Using optB88-vdW in VASP, we calculate the lattice parameter a of W3MoSi8 (C2/m) at several settings of the pressure, looking for the one that gives 12.3773 Å within 0.0070 Å. Runs are available at 0, 2, 4 and 8 GPa and at no other settings.

Starting at 0 GPa, the calculation returns 12.5200 Å. The value so far is too high. We know that pressure usually shortens the lattice parameters, so the next setting to try is 4 GPa. It gives 12.4442 Å. A straight line through the last two runs reaches the target at about 7.5 GPa. The nearest available setting is 8 GPa, which gives 12.3744 Å. This lies within the tolerance, so we are done.